Which of the films that contain niobium has the wanted surface energy

The search covers 11 films that contain niobium for a surface energy of 1.459 J/m², within 0.080 J/m². Each candidate is run separately with PBEsol in CP2K 2026.2.

From earlier calculations, the candidates have the following mean nearest-neighbour distances:

| candidate | crystal structure | film | mean nearest-neighbour distance (Å) |
|---|---|---|---|
| NbFeSb(110) | half-Heusler | 10.4 Å | 2.476 |
| NbVCO(11-20) | R3m | 9.1 Å | 2.010 |
| TiNbC2(110) | P4/mmm | 8.8 Å | 2.119 |
| TaNbRu2(110) | P4/mmm | 6.4 Å | 2.644 |
| LaNbO4(001) | I4_1/a | 5.9 Å | 1.947 |
| NbN(110) | I4_1md | 5.1 Å | 2.121 |
| NbNO(110) | I4_1md | 9.7 Å | 1.900 |
| Nb2CN(10-10) | P-3m1 | 10.4 Å | 2.167 |
| Ta2NbC3(001) | Immm | 19.0 Å | 2.181 |
| NbGaO4(010) | P2/c | 11.1 Å | 1.901 |
| TiNbRu2(110) | Heusler | 4.4 Å | 2.540 |

Among films that contain niobium, those whose mean nearest-neighbour distance is larger have mostly shown a higher surface energy in earlier results. The search uses this as a guide. First candidate: TaNbRu2(110), with a surface energy of 2.664 J/m². The result is too high. Next comes Ta2NbC3(001), whose mean nearest-neighbour distance is smaller (2.181 Å). It gives 3.825 J/m². The result for Ta2NbC3(001) moved away from the target, against the rule of thumb, so mean nearest-neighbour distance is not all that counts. The search goes on. To come down, the next choice is NbNO(110), whose mean nearest-neighbour distance of 1.900 Å is smaller. It gives 1.445 J/m². That matches the target of 1.459 J/m², so this is the crystal sought, found after three runs.